At which biaxial strain in the (010) plane does the mean nearest-neighbour distance of Mg3ZnO4 (Pmm2) reach 1.979 Å? We allow a tolerance of 0.003 Å and find the answer with rigid-ion Morse calculations in LAMMPS 22 Jul 2025. The settings available to us are limited to -1.5, -0.75, 0, +0.75 and +1.5 %, so the search has to stay within these values.

Our first calculation is at 0 %, and the result is 2.010 Å.

At this point the result is too high. Here a basic fact helps us: stretching a crystal usually moves its atoms apart. Following it, we choose -1.5 % for the next run and obtain 1.981 Å. Because this is within the tolerance, the search is finished after two runs.